# Determination of the biaxial strain in the (001) plane that gives TiSi3C4 (P-4m2) a specified volume per atom

The question considered here is the biaxial strain in the (001) plane at which TiSi3C4 (P-4m2) attains a volume per atom of 10.92 Å³, with a tolerance of 0.03 Å³. Calculations with r2SCAN, carried out in GPAW, are used to answer it. Calculations are available only at -2, -1, 0, +1 and +2 %.

Starting at 0 %, the calculation gives 11.07 Å³. Because stretching a crystal usually gives it more volume, a value that is too high points to -2 % as the next setting. This run gives 10.79 Å³.

A straight line through the last two runs reaches the target at about -1.1 %. The nearest available setting lies at -1 %, where the result is 10.93 Å³. With this result inside the tolerance, the search is complete after three runs.

The runs described above are listed below in the order in which they were carried out.

\begin{tabular}{lr}
\hline
strain (\%) & volume per atom (Å³) \\
\hline
0 & 11.07 \\
-2 & 10.79 \\
-1 & 10.93 \\
\hline
\end{tabular}